Which of 11 crystals of four elements has a formation energy of -0.985 eV/atom, to within 0.100 eV/atom? To answer this, the formation energy is calculated candidate by candidate with LDA, using VASP 6.6.1. Earlier calculations provide the volume per atom for every candidate, and these values are collected in the table below.

```
candidate,structure,volume per atom (Å³)
Ba2TaRuO6,Fm-3m,12.7
Zr2Ru3MoSi3,Amm2,14.7
ZnAlInS4,I-4,21.0
Sr2LaTiO6,Fm-3m,14.5
ZnHg3Te2Se2,Cm,29.1
SrCaCuO3,Imm2,12.8
Zn5Cd2HgS8,Pm,20.6
GeSnPb4C2,P3m1,24.3
Ca2CuCl2O2,I4/mmm,14.9
Cd6TeSe3S2,P3m1,27.1
Zr2Ru2AsP,P-6,15.3
```

Since earlier results for crystals of four elements show a higher formation energy mostly accompanying a larger volume per atom, this relation serves as a guide in the search.

1. The calculation for SrCaCuO3, the first candidate, yields -2.496 eV/atom.
2. Since the result lies below the target, we turn to a crystal with a larger volume per atom, namely Zn5Cd2HgS8 at 20.6 Å³. It gives -0.734 eV/atom.
3. Since the result lies above the target, we turn to a crystal with a smaller volume per atom, namely Zr2Ru2AsP at 15.3 Å³. It gives -1.054 eV/atom.

That agrees with the target of -0.985 eV/atom closely enough, so this is the crystal in question, and the search stops.